The task is to find, among 11 crystals that contain oxygen, a crystal with a minimum direct gap of 2.4 eV, give or take 0.1 eV. Calculations with optB88-vdW, carried out in VASP, are made for one candidate after another. The structures used here were not relaxed with the same method but had been relaxed beforehand with PBE. The mean atomic mass is already known for every candidate, and the table below lists it.

<table>
<tr><th>candidate</th><th>structure</th><th>mean atomic mass (u)</th></tr>
<tr><td>ZrSi3O8</td><td>P-4m2</td><td>25.29</td></tr>
<tr><td>Li2HfWO6</td><td>R3</td><td>47.22</td></tr>
<tr><td>NbSbO5</td><td>Cc</td><td>42.09</td></tr>
<tr><td>LiZr2BiO6</td><td>P4/mmm</td><td>49.44</td></tr>
<tr><td>HfSnPb2O6</td><td>Pmm2</td><td>80.76</td></tr>
<tr><td>TaPb2BiO6</td><td>Fm-3m</td><td>90.03</td></tr>
<tr><td>TaBiO4</td><td>Cmmm</td><td>75.65</td></tr>
<tr><td>MgGeO3</td><td>C2/m</td><td>28.99</td></tr>
<tr><td>ZrGe3O8</td><td>P-4m2</td><td>36.43</td></tr>
<tr><td>BaSnO3</td><td>cubic perovskite</td><td>60.81</td></tr>
<tr><td>Zr2GeO6</td><td>C222</td><td>39.01</td></tr>
</table>

The choice of candidates is guided by what earlier results show for crystals that contain oxygen, namely that those with a higher mean atomic mass mostly have a smaller minimum direct gap.

We start with TaPb2BiO6, for which the calculation gives 1.1 eV. The result falls short of the target. We therefore choose BaSnO3, with its lower mean atomic mass of 60.81 u, and the calculation gives 0.9 eV. The calculation for BaSnO3 goes against the rule of thumb, since the result moved away from the target. Other factors besides the mean atomic mass matter, but we continue the search. Being below the target, the result points toward a lower mean atomic mass, so we calculate MgGeO3 (28.99 u) and find 2.8 eV. A straight line through the last two results puts the target at a mean atomic mass of about 35.69 u. Of the candidates left, ZrGe3O8 comes nearest, at 36.43 u, and it gives 2.5 eV. ZrGe3O8 meets the target with 2.5 eV, after four runs in all.